This search aims to find the number of layers at which HfS2 (CdI2 type) attains a band gap of 1.271 eV, to within 0.008 eV, using PBE calculations in CP2K. The calculations start from structures that had already been relaxed with PBE+D3(BJ). Only the settings 1, 2, 3 and 4 layers were available for the calculations, and any answer must be drawn from them.

The search opens with a run at 1 layer, which gives 1.343 eV. With the first run at a limit of the range and its value too high, the search could move in one direction only. It turned next to 2 layers, and the result was 1.268 eV. This meets the target of 1.271 eV within the tolerance, and the search stops.